### Searching over the strain along [0001] under uniaxial stress to reach a target minimum direct gap for Al2GaIn3N6 (P3m1)

In this example we wanted to know at which strain along [0001] under uniaxial stress the minimum direct gap of Al2GaIn3N6 (P3m1) reached 0.341 eV, within 0.007 eV. We answered this with PBEsol calculations in VASP 6.6.1. We could only run calculations at -3, -2, -1 and 0 %, so we limited the search to these settings.

The first run, at 0 %, gave 0.240 eV. We had started at one end of the range, and the result there was already too low. Because no setting lay further out on that side, the search could only continue in the other direction. The next run used -1 % and returned 0.293 eV. From the last two points, a straight line gave about -1.9 % for the target. The nearest available setting was -2 %. It gave 0.337 eV. This was within the tolerance, so the search stopped here.